Among 12 point defects in crystals that contain nickel, a substitution energy of 0.47 eV, within 0.04 eV, is sought. Each candidate is calculated in turn with MACE-MPA-0 in MACE 0.3.16. Earlier calculations give the change in volume per atom for each candidate, as follows.

```
candidate    crystal structure                      defect  change in volume (%)
FeNi6Pt                  Fm-3m  Co-doped, cell of 32 atoms                 −1.50
NbNiSi            half-Heusler  Fe-doped, cell of 24 atoms                 −0.50
Ni4Pd3SiGe4               I4mm  In-doped, cell of 24 atoms                  3.17
Fe4Ni3Pt                  Cmmm  Ir-doped, cell of 32 atoms                 −0.40
CoNi3Si4                    Pm  Ge-doped, cell of 32 atoms                  0.85
Ni2PtIrSi4                  Pm  Ag-doped, cell of 32 atoms                  2.06
Al3Ni                     Cmmm  Ge-doped, cell of 32 atoms                  0.33
Al4CoNi3                P4/mmm  Fe-doped, cell of 64 atoms                 −0.06
Al2Ni3Cu3                P-4m2  Au-doped, cell of 32 atoms                  2.00
In2Ni3Se2                 R-3m   S-doped, cell of 28 atoms                 −0.79
Mn3Ni3AsP2                 P-6  Al-doped, cell of 27 atoms                  1.82
Nb4NiSi                 P4/mcc  Cu-doped, cell of 24 atoms                  0.43
```

The choice is guided by earlier results for point defects in crystals that contain nickel: a larger change in volume per atom usually comes with a higher substitution energy.

Starting with S-doped In2Ni3Se2 gives a substitution energy of −0.33 eV. The value lies below the target, so Ge-doped CoNi3Si4 is chosen for its larger change in volume per atom, 0.85 %. It yields 0.48 eV. The result is within the tolerance. This crystal is the one sought, found after two runs.